Si5Ge (Imm2): the shear strain between [100] and [001] required for a prescribed mean nearest-neighbour distance

To determine at which shear strain between [100] and [001] the mean nearest-neighbour distance of Si5Ge (Imm2) comes to 2.3575 Å (within 0.0004 Å), we performed a series of Tersoff calculations with LAMMPS. Runs can be carried out only at 0, +1.2, +2.4 and +3.6 %, with no intermediate settings.

Starting at 0 %, we obtain 2.3592 Å.

With the first run placed at one end of the range of settings and its result too high, all remaining candidates lie on a single side. Among them, +1.2 % comes next, and it gives 2.3577 Å. The target is met at +1.2 %, where we obtain 2.3577 Å, after a total of two runs.